### Search among crystals of four elements for a target band gap

One candidate at a time, the band gap of 15 crystals of four elements is calculated with PBE0 in VASP 6.6.1 until one comes to 2.94 eV, within 0.20 eV. The structures used here come from an earlier relaxation with PBEsol.

The table below lists the mean atomic mass already known for each candidate.

| candidate | structure | mean atomic mass (u) |
|---|---|---|
| SrTi2PbO6 | Pmm2 | 48.65 |
| Sc4AlGaN6 | Cm | 30.05 |
| Sr2HfTiO6 | I4/m | 49.76 |
| ZrHfSi2O8 | I-4m2 | 37.82 |
| TiPbBi2O6 | Pmm2 | 76.90 |
| ZnHgTeS | P3m1 | 106.41 |
| Ba3Ti2SnO9 | P4/mmm | 51.36 |
| Cs2ScCuCl6 | P-3m1 | 58.70 |
| GaInCu2O4 | P-3m1 | 46.95 |
| Y2AlGaN4 | I-4 | 41.32 |
| LaScSi2O7 | C2 | 32.00 |
| ZrTiZn2O6 | R3 | 36.58 |
| Cs2InAgCl6 | Fm-3m | 70.12 |
| AlGaIn2O4 | P-3m1 | 48.79 |
| AlGa7Sb2P6 | Pm | 59.03 |

For crystals of four elements, previous results link a higher mean atomic mass to a smaller band gap in most cases, which informs the next choice.

The search starts with LaScSi2O7, which gives 7.43 eV. This is too high, so the next candidate has a higher mean atomic mass: TiPbBi2O6, with 76.90 u. It gives 3.11 eV. It matches the target of 2.94 eV. Search complete after two runs.